A screen of crystals that contain antimony by effective electron mass

The question here is which of 13 crystals that contain antimony reaches an effective electron mass of 0.172 mₑ, give or take 0.020 mₑ. We calculated the effective electron mass one candidate at a time, using PBEsol in VASP. Here are the band gaps of all the candidates, as found in earlier calculations.

| candidate | structure | band gap (eV) |
|---|---|---|
| Al5In2Sb3AsP3 | Cm | 0.6 |
| Al4In2Sb3As3 | Cm | 0.3 |
| BaTaSbO6 | P312 | 2.7 |
| Al6Sb5P | Pm | 0.5 |
| Al4Ga2Sb5As | Cm | 0.5 |
| AuMo2SbO8 | P2 | 0.7 |
| NaTlSb2Te4 | C2/m | 0.4 |
| Mg2Sb2O7 | C2/m | 2.1 |
| B5SbAs4 | R3m | 0.6 |
| K4BeSb2 | R-3m | 1.1 |
| BaMg2Sb2 | P-3m1 | 0.8 |
| BaSr3Sb2O | I4mm | 0.7 |
| K2AgSbCl6 | Fm-3m | 1.1 |

Earlier results for crystals that contain antimony show that those with a larger band gap mostly have a larger effective electron mass. We used this to guide which candidate to try.

1. First we calculated K4BeSb2: 0.250 mₑ.
2. This is too high, so next we tried a crystal with a smaller band gap: AuMo2SbO8, whose band gap is 0.7 eV. It gives 1.433 mₑ.
3. The result for AuMo2SbO8 is further from the target than before, which the rule of thumb did not predict. The band gap is only part of the story, and the search goes on. Since the value lies above the target, we turn to Al4In2Sb3As3, whose band gap is smaller at 0.3 eV. It gives 0.057 mₑ.
4. Drawing a straight line through the two latest results, we expect the target near a band gap of 0.3 eV. The closest remaining candidate is NaTlSb2Te4 at 0.4 eV, which gives 0.144 mₑ.
5. This is lower than we want, so we went to Al6Sb5P, whose band gap of 0.5 eV is larger. We get 0.171 mₑ.

This matches 0.172 mₑ within the tolerance, so the search is over.